# A search for a given density among crystals that contain silicon

Task: among 12 crystals that contain silicon, find one with a density of 9.57 g/cm³, within 0.30 g/cm³. Each candidate is calculated separately with PET-OMat-S in UPET.

Known in advance is the mean atomic mass of each candidate, as listed here:

| candidate | structure | mean atomic mass (u) |
|---|---|---|
| Cu7Si | Fm-3m | 59.1 |
| Si6GeC7 | R3m | 23.2 |
| NiPdPt4Si3 | Pm | 114.4 |
| Ti3TaSi4 | Pmmm | 54.6 |
| Al2Ni7Si2 | P-6m2 | 47.4 |
| Si3Ge2 | C2/m | 45.9 |
| Co2Pt2SiSn3 | Pm | 111.5 |
| FeRu2Si | Heusler | 71.5 |
| Si2GeO6 | C222 | 25.0 |
| Si5GeSn2 | Cm | 56.3 |
| Mn3Fe6SiGe2 | Immm | 56.1 |
| Pd6Si2Ge | P-6 | 85.3 |

In earlier results for crystals that contain silicon, crystals with a higher mean atomic mass mostly show a higher density. That is the rule used here to select candidates.

The first candidate is Ti3TaSi4, with a density of 6.03 g/cm³. Since the result is too low, we pick a crystal with a higher mean atomic mass, namely Pd6Si2Ge (85.3 u), and get 9.61 g/cm³. That is within the tolerance, so this crystal is the answer, found after two runs.